Which of the 14 crystals of space group Pm-3m has a transverse speed of sound of 2.364 km/s, within 0.100 km/s, is found by calculating candidates in turn with PBEsol in VASP. Previous calculations provide the volume per atom of all candidates. They are collected in the following table.

| candidate | volume per atom (Å³) |
|---|---|
| ScZr3N4 | 11.643 |
| Sc3BBi | 19.861 |
| Sr3CdO4 | 15.945 |
| Sr3ZnO4 | 15.444 |
| CdSn3S4 | 22.643 |
| SrSn3Te4 | 32.527 |
| Rb4ICl3 | 39.205 |
| Na4IF3 | 19.797 |
| ScHf3N4 | 11.244 |
| YAg3B | 17.275 |
| Mg8Ge3Sn | 22.433 |
| Nb3VC4 | 10.537 |
| Cd4S3O | 18.223 |
| ScTi3N4 | 9.715 |

For crystals of space group Pm-3m, earlier results indicate that the transverse speed of sound is mostly lower where the volume per atom is larger. The choice of candidates follows this trend. For SrSn3Te4, the first candidate, the calculated transverse speed of sound is 1.971 km/s. Too low, so a smaller volume per atom is chosen: Mg8Ge3Sn, at 22.433 Å³. Result: 3.411 km/s. Too high. Next is a crystal with a larger volume per atom, namely CdSn3S4 (22.643 Å³), which gives 2.273 km/s. This is the crystal that was looked for. The search took three runs.